Among 15 crystals with the wurtzite structure, the crystal with a lattice parameter c of 5.329 Å, within 0.100 Å, was searched for by calculating candidates individually with TPSS in VASP 6.6.1.

Below, the candidates are listed together with their previously known mean atomic mass.

| candidate | mean atomic mass (u) |
|---|---|
| ZnTe | 96.5 |
| ZnS | 48.7 |
| SiSn | 73.4 |
| BeO | 12.5 |
| InAs | 94.9 |
| TaN | 97.5 |
| GeC | 42.3 |
| BN | 12.4 |
| CdTe | 120.0 |
| MnO | 35.5 |
| CdSe | 95.7 |
| InSb | 118.3 |
| SiC | 20.0 |
| GaN | 41.9 |
| AlAs | 51.0 |

Earlier data for crystals with the wurtzite structure suggest that the mean atomic mass and the lattice parameter c vary together: where the mean atomic mass is higher, the lattice parameter c is mostly larger as well. The choice of candidates followed this pattern.

The search started with CdTe, yielding 7.641 Å. Since the value was too high, GaN was calculated next, its mean atomic mass of 41.9 u being lower. The result was 5.217 Å. Since the value was too low, ZnS was calculated next, its mean atomic mass of 48.7 u being higher. The result was 6.283 Å. Fitting a straight line to the last two results suggests a mean atomic mass of roughly 42.6 u. GeC, at 42.3 u, is the closest of the candidates left and gave 5.297 Å. As the value lies within the tolerance, this is the crystal sought, found after four runs.